Using PBEsol in GPAW 26.7.0, we go through 11 crystals that contain indium one at a time, looking for a band gap of 0.174 eV within 0.030 eV. The mean atomic mass is already known for every candidate, as listed below.

| candidate | structure | mean atomic mass (u) |
|---|---|---|
| ZnIn2SnP4 | I-42m | 67.20 |
| In2Sb2Te4SeS | Imm2 | 109.46 |
| Ga5InAs6 | Pmm2 | 76.08 |
| CuInS2 | Ama2 | 60.62 |
| InAuPdSb | P3m1 | 134.99 |
| MnInF4 | P-43m | 40.96 |
| InAlSb2 | P4/mmm | 96.33 |
| Al3InN4 | Pm-3m | 31.47 |
| CaIn2 | P6_3/mmc | 89.91 |
| Al2InAs3 | P3m1 | 65.59 |
| Al2Ga3InAs6 | Cm | 68.96 |

Earlier results for crystals that contain indium show that those with a higher mean atomic mass mostly have a smaller band gap. We use this to guide the choice. Starting with Al2InAs3, we get 0.794 eV. Above the target, so we choose InAlSb2, whose mean atomic mass of 96.33 u is higher, and obtain 0.000 eV. Going by a straight line through the last two points, a mean atomic mass of about 89.59 u should hit the target. The nearest candidate left is CaIn2 (89.91 u), giving 0.000 eV. Below the target, so we choose Ga5InAs6, whose mean atomic mass of 76.08 u is lower, and obtain 0.191 eV. This is the crystal we were looking for, found after four runs.